The question here is which of 12 crystals that contain silicon has a density of 5.7 g/cm³, within 0.2 g/cm³. The density is calculated with PBEsol in VASP, one candidate at a time.

We already know the mean atomic mass of all the candidates. They are listed here:

| candidate | structure | mean atomic mass (u) |
|---|---|---|
| SrMg2Si2 | P-3m1 | 38 |
| Si4Sn3Pb5 | P3m1 | 125 |
| Si2SnPbC2 | P3m1 | 68 |
| Si3Pb | R3m | 73 |
| Co3Pd3Si2Ge | Pm | 69 |
| HfNbSi2 | P4/mmm | 82 |
| TaVWSi6 | I4mm | 65 |
| LaYSi2O7 | C2/m | 36 |
| LuInSi2O7 | C2 | 42 |
| ZnSi2O5 | Cmcm | 25 |
| NbReSi | P-62m | 102 |
| HfSi2 | Fddd | 78 |

For crystals that contain silicon, earlier results suggest that the mean atomic mass and the density mostly rise together: a higher mean atomic mass tends to mean a higher density. I chose the candidates with this in mind.

1. Starting with NbReSi, the result was 11.6 g/cm³.
2. The value is too high, so the next choice was LaYSi2O7, whose mean atomic mass is lower at 36 u. It came out at 4.4 g/cm³.
3. Drawing a straight line through the last two results, the target should lie near a mean atomic mass of 48 u. The closest remaining candidate is LuInSi2O7 (42 u), which gave 5.6 g/cm³.

With 5.6 g/cm³, LuInSi2O7 meets the target of 5.7 g/cm³. In all, this took three runs.